Finding the biaxial strain in the (0001) plane at which TiTaN2 (P-6) reaches a given in-plane stress

Using VASP 6.6.1 and PBEsol, we sought the biaxial strain in the (0001) plane at which the in-plane stress of TiTaN2 (P-6) comes to 5.0 GPa, with a tolerance of 0.9 GPa. We can run at -1.5, -0.75, +0.75 and +1.5 % and at no other setting.

The run at +1.5 % comes first and gives 8.8 GPa. With the value too high and given that more stretching needs more tensile stress, the search continues at +0.75 %: 4.5 GPa. The result is within tolerance, which ends the search after two runs. By interpolation, the value 5.0 GPa itself lies at about +0.837 %.